Finding a crystal of a chosen formation energy among crystals that contain molybdenum

Which of 12 crystals that contain molybdenum has a formation energy of −0.123 eV/atom, within 0.030 eV/atom? Candidates are calculated one after another with PBE, run in GPAW 26.7.0.

Earlier calculations give the following values of mean nearest-neighbour distance for the candidates.

```
candidate            mean nearest-neighbour distance (Å)
LaZnTlMoO6 (F-43m)                                2.1263
TiMoSi2 (P-6m2)                                   2.5876
HfCo2MoSi2 (Pmc2_1)                               2.3986
W3MoSi7Ge (I4mm)                                  2.6127
TiMo3N4 (P-3m1)                                   2.1594
ZrMo2N3 (P-3m1)                                   2.1726
TiCoNiMo (F-43m)                                  2.5678
NbW2MoC4 (Cmm2)                                   2.2006
HfMoSi4 (P4/mmm)                                  2.6482
Al5Mo3 (P4/mmm)                                   2.7079
Ta3ZnMo3Ge (R3)                                   2.5871
Cr2MoGe6 (C222)                                   2.5914
```

Among crystals that contain molybdenum, a larger mean nearest-neighbour distance has mostly gone with a higher formation energy in earlier results. The choice is guided by this.

1. The search starts with HfCo2MoSi2, for which a formation energy of −0.693 eV/atom is obtained.
2. The result is too low, so a crystal with a larger mean nearest-neighbour distance is taken next: HfMoSi4, with 2.6482 Å. It gives −0.411 eV/atom.
3. To bring the result up, Al5Mo3 is calculated next, with a larger mean nearest-neighbour distance of 2.7079 Å. It gives −0.124 eV/atom.

With this, a crystal matching the target of −0.123 eV/atom is identified. The search ends here.